The search is for a crystal among 14 crystals of space group Cm that contain selenium whose maximum zone-centre phonon frequency without LO shift is 209.44 cm⁻¹ within 5.00 cm⁻¹. Calculations with MACE-MPA-0 in MACE are done for one candidate at a time. For each candidate, volume per atom is already known from earlier calculations and is listed here:

| candidate | volume per atom (Å³) |
|---|---|
| Sb4Te5Se | 33.40 |
| MnZn5Te4Se2 | 27.97 |
| In4Se2SCl | 29.92 |
| CaInAgSe3 | 31.34 |
| HfSn3Se2S6 | 24.96 |
| MnCd5Te4Se2 | 33.77 |
| MnHg5Te4Se2 | 34.04 |
| MgZn5Se6 | 24.36 |
| Zr5Se3S | 21.95 |
| Li2GeSe3 | 24.67 |
| ScInSe3 | 25.84 |
| InAgHg2Se4 | 30.25 |
| Nb5Se3S | 18.51 |
| Na3Ag3Au2Se4 | 26.97 |

Among crystals of space group Cm that contain selenium, maximum zone-centre phonon frequency without LO shift mostly falls as volume per atom rises according to earlier results. This trend was used to pick the next candidate.

A first calculation for MnHg5Te4Se2 yields 185.19 cm⁻¹. Too low a value is obtained, so the search moves to a smaller volume per atom. Sb4Te5Se, at 33.40 Å³, gives 174.49 cm⁻¹. Contrary to the rule of thumb, Sb4Te5Se moved the result away from the target. Volume per atom alone does not decide the outcome, and the search goes on. To bring the result up, CaInAgSe3 was tried, having a smaller volume per atom of 31.34 Å³. It gives 208.82 cm⁻¹. The result lies within tolerance, so this is the crystal being searched for.